# Screening crystals of space group Pnma for a target mean nearest-neighbour distance

Which of 9 crystals of space group Pnma has a mean nearest-neighbour distance of 2.8824 Å, within 0.0400 Å? To find out, the mean nearest-neighbour distance is calculated with rev-vdW-DF2 in VASP, one candidate at a time. We already have the mean atomic mass of each crystal, as listed here.

| candidate | mean atomic mass (u) |
|---|---|
| WTeSe | 130.14 |
| SnTe | 123.16 |
| Sb2Se3 | 96.09 |
| SnI2 | 124.17 |
| CdGeO2 | 54.26 |
| SbSI | 93.57 |
| P2S3 | 31.63 |
| MgGeO2 | 32.23 |
| FeAs | 65.38 |

A pattern from earlier results for crystals of space group Pnma helps here: those whose mean atomic mass is higher mostly have a mean nearest-neighbour distance that is larger.

The search starts with P2S3, whose mean nearest-neighbour distance turns out to be 2.1627 Å.

That is too low, so the next candidate should have a higher mean atomic mass: Sb2Se3, at 96.09 u. It gives 2.7016 Å.

A straight line through the last two results puts the target at a mean atomic mass of about 117.72 u. Of the crystals left, SnTe comes nearest, at 123.16 u, and gives 2.9767 Å.

SnTe gave the closest result, 2.9767 Å, but it does not settle the question. The runs so far and the rule guiding the search suggest that the crystal in question would have a mean atomic mass from 96.09 u to 123.16 u. No untried candidate falls within those bounds, so the search ends here without a hit.